# Screening of crystals that contain molybdenum for a target maximum zone-centre phonon frequency without LO shift

Using MACE and MACE-MPA-0+D3(BJ), the maximum zone-centre phonon frequency without LO shift of 15 crystals that contain molybdenum is calculated one candidate at a time until a value of 486.0 cm⁻¹ within 7.0 cm⁻¹ is found. The table below lists the known mean atomic mass of each candidate.

| candidate | structure | mean atomic mass (u) |
|---|---|---|
| WMo2Se6 | Cm | 94.40 |
| Mo2SeS3 | P3m1 | 61.18 |
| MoSeS | P6_3mc | 68.99 |
| Mo2TeSe3 | P3m1 | 92.74 |
| MoTeSe | P6_3mc | 100.84 |
| MoTeSe | P-6m2 | 100.84 |
| WMoTeSe3 | P2/m | 107.38 |
| WMoSe2S2 | Pm | 83.64 |
| Mo2TeSeS2 | P3m1 | 77.10 |
| Mo4SeS7 | Cm | 57.27 |
| Mo4Te2SeS5 | Cm | 73.19 |
| WMoTe2Se2 | P3m1 | 115.49 |
| W2MoSe2S4 | Cm | 83.31 |
| W2Mo2TeSe7 | Pm | 103.33 |
| MoS2 | P6_3/mmc | 53.36 |

For crystals that contain molybdenum, earlier results indicate that the maximum zone-centre phonon frequency without LO shift is mostly lower where the mean atomic mass is higher. Candidates are chosen accordingly.

For W2MoSe2S4, the first candidate, a maximum zone-centre phonon frequency without LO shift of 431.1 cm⁻¹ is obtained. As the last value lies below the target, MoSeS, with a lower mean atomic mass of 68.99 u, follows. It yields 433.1 cm⁻¹. A lower mean atomic mass is sought because the last value is too low. The candidate Mo4SeS7 (57.27 u) is taken and gives 483.6 cm⁻¹. This is the crystal that was looked for. The search is concluded after three runs.